Using MACE-MPA-0 in MACE 0.3.16, we search for the share of Nb replaced by Ta at which the volume per atom of NbAlO4 (Cmmm) equals 10.695 Å³ within 0.004 Å³. The settings you can choose from are 0, 25, 50, 75 and 100 %, and nothing in between can be run.

Our first run is at 75 %. The result is 10.639 Å³. That is too low. One run does not show which way to go, so the second run is at 50 %. It gives 10.655 Å³. The result moved the right way without reaching the target. A run further on, at 0 %, gives 10.696 Å³. This lies within the tolerance of the target, so no further runs are needed. For exactly 10.695 Å³, interpolating between the runs gives a setting of about 1.2 %.